Which of 12 crystals that contain germanium has a minimum direct gap of 0.73 eV, within 0.06 eV? The minimum direct gap is calculated with PBE in CP2K, one candidate at a time. Each candidate's volume per atom is already known from past calculations. The table gathers them in one place.

\begin{tabular}{lr}
\hline
candidate & volume per atom (Å³) \\
\hline
SrAlGeH (P3m1) & 19.807 \\
Si4Ge (C2) & 21.041 \\
HfPtGe (half-Heusler) & 19.616 \\
Si2GeSnO8 (C2/m) & 9.611 \\
Hf2GeN4 (Pm) & 15.048 \\
TiGeO4 (Pmn2\_1) & 10.291 \\
SiGe2 (Imm2) & 22.672 \\
SiGeSnS6 (P2) & 31.297 \\
Ge2SnTe2Se (Cm) & 28.793 \\
Si3GeSeN4O (P1) & 13.382 \\
SiGe3 (R3m) & 22.995 \\
ZrPtGe (half-Heusler) & 20.004 \\
\hline
\end{tabular}

Earlier results for crystals that contain germanium show a pattern. Those with a larger volume per atom mostly have a smaller minimum direct gap. That helps steer the search. First up is Si2GeSnO8, with a result of 1.91 eV. That is too high, so the next candidate should have a larger volume per atom. The choice is HfPtGe, whose volume per atom is 19.616 Å³. It gives 1.11 eV. Drawing a straight line through the last two results suggests a volume per atom of about 24.368 Å³. Next is SiGe3, which comes nearest with 22.995 Å³. It returns 0.19 eV. By a linear estimate, the target sits at a volume per atom of about 21.012 Å³. The best match left is Si4Ge, whose volume per atom is 21.041 Å³. The calculation gives 1.37 eV. A linear estimate from the last two results points to a volume per atom near 22.101 Å³. The closest remaining candidate is SiGe2, with 22.672 Å³. Its result is 0.77 eV. It lies within the tolerance, so this is the crystal that was sought. The search took five runs.